# Screening crystals of space group P2/m for a target volume per atom

Which of 13 crystals of space group P2/m has a volume per atom of 10.85 Å³, within 0.50 Å³? To find out, the volume per atom is calculated with LDA in SIESTA 5.4.2, one candidate at a time. The mean atomic mass of every candidate is already known and listed below.

| candidate | mean atomic mass (u) |
|---|---|
| Co4NiCu2Ru | 65.3 |
| NaScZn4N4 | 38.5 |
| TiSnSe4 | 80.4 |
| MoSnSe4 | 88.4 |
| Al6CoCu4Ir | 55.6 |
| TiPtS4 | 61.9 |
| NaScZn4As4 | 62.9 |
| ZrNbC | 65.4 |
| NaScZn4P4 | 45.3 |
| MnGaSe2Cl | 63.6 |
| CuWSe4 | 93.9 |
| PtWSe4 | 115.8 |
| TiPtTe4 | 125.6 |

Within crystals of space group P2/m, earlier results link a higher mean atomic mass to a larger volume per atom in most cases. That link steers the choice.

The search starts with NaScZn4P4, whose volume per atom turns out to be 16.81 Å³.

The result lies above the target. We move to a crystal with a lower mean atomic mass, NaScZn4N4 (38.5 u), and get 10.86 Å³.

This is the crystal the search was looking for, found after two runs.